**Target volume per atom for Cr2F5 (C2/c) through adjustment of the strain along [010] under uniaxial stress**

For Cr2F5 (C2/c), we search for the strain along [010] under uniaxial stress that brings the volume per atom to 13.25 Å³ within 0.01 Å³. Each run is a PBE calculation in VASP 6.6.1. The choice is limited to -2.25, -1.5, -0.75 and 0 %. Runs at other settings are not possible.

A first run at 0 % yields 13.35 Å³. The result so far is too high, and stretching a crystal usually gives it more volume. On that basis the search continues with −1.5 %, which returns 13.15 Å³. From the last two runs, a linear estimate gives about −0.75 %. At −0.75 %, the nearest available setting, the result is 13.25 Å³. This meets the target of 13.25 Å³ within the tolerance, so no further runs are needed.